### Band gap of Hf3N4 (Fd-3m) as a function of share of Hf replaced by Zr

A target band gap of 0.558 eV, with a tolerance of 0.010 eV, is set for Hf3N4 (Fd-3m). The required share of Hf replaced by Zr is located by calculations with PBEsol in FLEUR MaX-R8.1. No settings other than 0, 16.7, 50, 83.3 and 100 % can be used for runs.

The first run, at 100 %, gives 0.497 eV. 50 % was chosen next and gave 0.589 eV. It was selected because the first run, made at an extreme setting, gave a value that was too low, which leaves only the settings on one side. Since the target falls between the values at 50 % and 100 %, the next run is made at 83.3 %, between them. It gives 0.518 eV. No setting gives a result within the tolerance. The target of 0.558 eV lies between the results for the neighbouring settings 50 % and 83.3 %, but neither is close enough. The closest is 50 %, with 0.589 eV. A straight line between the two results reaches 0.558 eV at about 65 %.